This section describes a search over 12 crystals that contain zinc. The target is a density of 6.76 g/cm³, with a tolerance of 0.10 g/cm³, and each density is computed with AM05 in SIESTA, one candidate at a time. Each candidate's mean atomic mass is already available and is shown in the table.

| candidate | mean atomic mass (u) |
|---|---|
| ZnAu (R-3m) | 131.18 |
| ZnHg4Te5 (I-4m2) | 150.57 |
| MgZnO2 (R3m) | 30.42 |
| Zn4Se3S (P-43m) | 66.31 |
| NaZn (CsCl type) | 44.18 |
| ZnPbF4 (Cmc2_1) | 58.10 |
| ZnAl4CdO8 (F-43m) | 29.55 |
| CaZn5Te6 (P-31m) | 94.38 |
| Zn3CdO4 (P3m1) | 46.57 |
| MnZnSe2 (P3m1) | 69.56 |
| Zn2SO (P4/mmm) | 44.70 |
| Zn5CdO6 (Cm) | 44.61 |

Earlier results for crystals that contain zinc show that those with a higher mean atomic mass mostly also have a higher density. We used this to guide the choice of candidates.

Our first candidate, Zn5CdO6, gives a density of 5.93 g/cm³. Since the value is too low, the next choice is ZnPbF4, with a higher mean atomic mass of 58.10 u. Its result is 6.75 g/cm³. The result for ZnPbF4 is 6.75 g/cm³, close enough to 6.76 g/cm³. That ends the search after two runs.